To find the biaxial strain in the (001) plane at which Sc2GeTe4 (I-4m2) has a volume per atom of 28.9 Å³, within 0.1 Å³, a series of PBEsol calculations was run in ABINIT. Runs can be performed at 0, +0.8, +1.6 and +2.4 %, and at no settings in between.

We start at 0 %, where the calculation yields 28.0 Å³. At this point the result is too low. It is known that stretching a crystal usually gives it more volume. This points the search toward +1.6 %, where the value is 28.8 Å³. The result lies within the tolerance, and the search is complete after two runs.